## Locating the wanted volume per atom among crystals that contain manganese

The search covers 10 crystals that contain manganese and looks for a volume per atom of 13.431 Å³ within 0.400 Å³. Each candidate is calculated in turn with PBE in VASP 6.6.1.

Candidates and their known mean atomic mass:

```
candidate           mean atomic mass (u)
ScMn2Sb2 (P-3m1)                   79.67
MnInNiSn (F-43m)                   86.79
Mn2FeP12 (P-1)                     35.83
Lu2Mn2SiGe3 (Immm)                 88.22
Mn2BiSb (P-6m2)                   110.15
MnCoPd (I4mm)                      73.43
VMnO4 (Cmmm)                       28.31
MnCo3 (P2/m)                       57.93
MgMnGa2As2 (Pnma)                  61.42
MnZnTe2 (Cm)                       93.88
```

Earlier results for crystals that contain manganese indicate that those with a higher mean atomic mass mostly have a larger volume per atom, and the search uses this. Mn2BiSb comes first and gives 21.818 Å³. Too high. A candidate with a lower mean atomic mass is next, MnCoPd (73.43 u), which gives 13.544 Å³. With this crystal the target 13.431 Å³ is met, and the search ends after two runs.